### Finding the biaxial strain in the (001) plane that gives Sr2ZrHfO6 (P4/mcc) a chosen minimum direct gap

At which biaxial strain in the (001) plane does the minimum direct gap of Sr2ZrHfO6 (P4/mcc) reach 3.90 eV, within 0.01 eV? Calculations with PBE in Quantum ESPRESSO answer this. Only the settings -0.75, 0, +0.75 and +1.5 % are available for runs.

The first run, at 0 %, gives 3.95 eV. The value is too high, but one run alone does not show the direction. A run at +0.75 % follows and gives 3.90 eV. This meets the target of 3.90 eV within the tolerance, and no further runs are needed.